Which of the crystals that contain tellurium has the wanted elastic constant C33

Among 9 crystals that contain tellurium, which one has an elastic constant C33 of 140.9 GPa (within 8.0 GPa)? We compute candidates singly with PBEsol in VASP.

Earlier calculations give the mean nearest-neighbour distance of each candidate, as the following table lists.

```
candidate,structure,mean nearest-neighbour distance (Å)
AlCd2AgTe4,I-42m,2.694
Al6TeO12,R-3,1.878
Zn2HgTe2S,P3m1,2.556
ZnCd2Te3,P3m1,2.720
Cd5Te2SeS2,R3m,2.624
Mg4Te3Se,P-4m2,2.714
MgTe3,P-42_1m,2.857
BeCd3TeSe3,P3m1,2.507
NbTeF2,P4/mmm,2.188
```

We let earlier results guide the choice: for crystals that contain tellurium, the elastic constant C33 is mostly lower where the mean nearest-neighbour distance is larger.

We start with Al6TeO12, which gives 339.4 GPa. We need a larger mean nearest-neighbour distance and take BeCd3TeSe3, with 2.507 Å. It returns 104.4 GPa. Too low, so we turn to a smaller mean nearest-neighbour distance and pick NbTeF2 (2.188 Å). The result is 253.7 GPa. To meet the target of 140.9 GPa, the wanted crystal should have a mean nearest-neighbour distance between 2.188 Å and 2.507 Å, as the rule and the results so far indicate. No candidate that remains untried lies there. The search ends with BeCd3TeSe3 nearest, at 104.4 GPa.